## Strain along [110] under uniaxial stress required for a target mean nearest-neighbour distance in SnO (P4/nmm)

The aim is the strain along [110] under uniaxial stress at which SnO (P4/nmm) has a mean nearest-neighbour distance of 2.1972 Å, within 0.0007 Å. Runs with HSE06+D3(BJ) in the unnamed code are used to find it. The available settings are limited to -3, -2, -1 and 0 %.

The search starts at 0 %, which gives 2.2019 Å.

It is known that stretching a crystal usually moves its atoms apart. The value so far being too high, -2 % was chosen next and gave 2.1928 Å.

By a straight line through the two latest values, the target lies at about -1.0 %. At -1 %, the nearest setting, the result is 2.1973 Å.

This lies within the tolerance of the target, so the search ends.